At which biaxial strain in the (110) plane does the band gap of SnO2 (rutile) reach 2.56 eV, within 0.04 eV? We answer this with calculations using GLLB-SC in GPAW. The structures used here were relaxed beforehand with r2SCAN, another method. Runs are available at 0, +1.2, +2.4 and +3.6 % and at no other settings.

Our starting point is 0 %, which gives 3.10 eV. The value from the first run, made at the end of the range, is too high. The remaining settings all lie on one side, so +2.4 % comes next. It yields 2.53 eV. This lies within the tolerance, so we are done.